The biaxial strain in the (001) plane is to be found at which In6IrSi2O8 (Fm-3m) has a density of 6.809 g/cm³, within 0.009 g/cm³. Calculations are done with PBE in VASP 6.6.1. Runs can be performed at the following settings only: -3.6, -2.4, -1.2 and 0 %.

At -2.4 %, the first result is 6.866 g/cm³.

So far the result is too high. It is known that stretching a crystal usually lowers its density. The next setting was therefore -1.2 %, which gave 6.804 g/cm³. The target of 6.809 g/cm³ is met within the tolerance. The search is complete after two runs.